At which biaxial strain in the (001) plane does the mean nearest-neighbour distance of TaWSiC (C2/m) come to 2.254 Å, within 0.002 Å? We determine this with PBEsol in VASP 6.6.1. The available settings are -1.2, 0, +1.2 and +2.4 %, and no others.

The first run, at +1.2 %, gives 2.266 Å.

The current result is too high. It is known that stretching a crystal usually moves its atoms apart. The search accordingly steps to 0 %, where the value becomes 2.255 Å. This is close enough to the target of 2.254 Å, which ends the search after two runs.